We look for the biaxial strain in the (001) plane at which HfTiN2 (P4/mmm) has a volume per atom of 10.72 Å³, within 0.04 Å³. All runs use PBEsol in Quantum ESPRESSO. Only the settings -1.5, 0, +1.5 and +3 % are available for runs.

Run 1 at 0 % gives 10.47 Å³. It is known that stretching a crystal usually gives it more volume. With the value too low, the next setting is +3 %, and it gives 10.98 Å³.

The last two runs, joined by a straight line, point to about +1.5 %. The nearest setting available is +1.5 %, which gives 10.71 Å³. This is close enough to the target, and the search ends after three runs.